Setting the product of resistivity and mean free path of Mo (bcc) through the biaxial strain in the (001) plane

The goal is a product of resistivity and mean free path of 5.622 ×10⁻¹⁶ Ω m² for Mo (bcc), within 0.020 ×10⁻¹⁶ Ω m². We look for the biaxial strain in the (001) plane that gives it. The runs use LDA in Elk. One point on the geometry. The structures come from an earlier relaxation with PBEsol. The catch is that runs exist for -1.6, -0.8, 0, +0.8 and +1.6 % and for nothing in between.

First try: 0 %. That gives 5.887 ×10⁻¹⁶ Ω m². The value is above the target. We do not yet know the direction, so the next run is at +1.6 %. That gives 5.984 ×10⁻¹⁶ Ω m².

We moved away from the target. Turning around, we run at -0.8 % and get 5.716 ×10⁻¹⁶ Ω m². A linear estimate from the last two points puts the target near -1.64 %. We run at -1.6 %, the closest available setting. That gives 5.623 ×10⁻¹⁶ Ω m². That does it. At -1.6 % we get 5.623 ×10⁻¹⁶ Ω m², which counts as 5.622 ×10⁻¹⁶ Ω m². We needed four runs.